The target is a density of 3.52 g/cm³, with a tolerance of 0.30 g/cm³, and the candidates are 15 crystals of space group R-3m. Their density is calculated one by one with PBE in Quantum ESPRESSO 7.5. The mean atomic mass of every candidate is already known and is listed in the following table.

| candidate | mean atomic mass (u) |
|---|---|
| BaSr2P2O8 | 38.65 |
| Zr3HfO8 | 48.35 |
| HfTi3N4 | 47.26 |
| Al4Ni | 33.32 |
| Ba2TeO | 104.56 |
| Li2VCo3O8 | 26.40 |
| Hf2Nb2MoC5 | 69.88 |
| Nb2CN | 52.96 |
| CdAg | 110.14 |
| ZnAl | 46.18 |
| MnPd | 80.68 |
| MgCd4O5 | 55.39 |
| BeAu4Se6 | 115.52 |
| Al2O3 | 20.39 |
| TaMo3N4 | 65.60 |

Among crystals of space group R-3m, earlier results show that those with a higher mean atomic mass mostly also have a higher density. This trend guided the choice of candidates.

The first calculation is made for BeAu4Se6 and gives 7.14 g/cm³. The value exceeds the target, and the search therefore moves to a lower mean atomic mass. For MnPd, with a mean atomic mass of 80.68 u, the result is 8.80 g/cm³. With MnPd, the result moved in the direction opposite to the one suggested by the mean atomic mass. The rule of thumb is thus only approximate, and the search proceeds. Since the result lies above the target, the next candidate should have a lower mean atomic mass. This is Al2O3, with 20.39 u, and its calculation gives 1.37 g/cm³. The last two results define a straight line that reaches the target at a mean atomic mass of about 37.84 u. Of the candidates not yet calculated, BaSr2P2O8 (38.65 u) is closest, and its result is 4.64 g/cm³. A straight line through the last two results puts the target at a mean atomic mass of about 32.40 u. Of the remaining candidates, Al4Ni comes nearest, with 33.32 u, and it gives 3.70 g/cm³. This crystal is therefore the one that was sought, found after five runs.